The goal is a Debye temperature of 140 K, within 20 K, among 15 crystals of four elements. Each candidate is calculated in turn, using PET-OMAD-S+D3(BJ) in UPET 0.3.1.

Known values of the volume per atom, taken from earlier calculations, are given for all candidates in the table.

| candidate | volume per atom (Å³) |
|---|---|
| Y3Sc2InN6 (P-3m1) | 12.6 |
| AlGa3SbAs3 (Amm2) | 23.4 |
| LiInW2O8 (P2) | 11.4 |
| MgZn2SeS2 (I-4m2) | 20.7 |
| Al2Ga4PN5 (C2) | 12.2 |
| Sc2AlGaN4 (P3m1) | 12.2 |
| Al5Ga2In3As10 (Pm) | 23.6 |
| Zn6TeSe3S2 (C2) | 21.4 |
| MgZnHgS3 (P3m1) | 21.6 |
| In6Sb2As3P (P31m) | 28.7 |
| YAl4GaN6 (Cm) | 11.5 |
| Cd2Hg2Te3S (Pm) | 30.7 |
| AlIn2SbAs2 (Imm2) | 27.5 |
| AlGaInN3 (P2_1) | 12.0 |
| YScAl2N4 (P-42m) | 12.8 |

Earlier results for crystals of four elements show that those with a larger volume per atom mostly have a lower Debye temperature. This guides the choice of candidates. Starting from MgZnHgS3, the calculated Debye temperature is 237 K. The value lies above the target. Next is AlIn2SbAs2, whose volume per atom of 27.5 Å³ is larger, and it gives 240 K. Contrary to the rule of thumb, AlIn2SbAs2 moved further from the target. Volume per atom alone does not decide the outcome, and we carry on. With the result too high, we turn to Cd2Hg2Te3S, which has a larger volume per atom (30.7 Å³). Result: 139 K. That matches the target of 140 K, and the search among crystals stops here.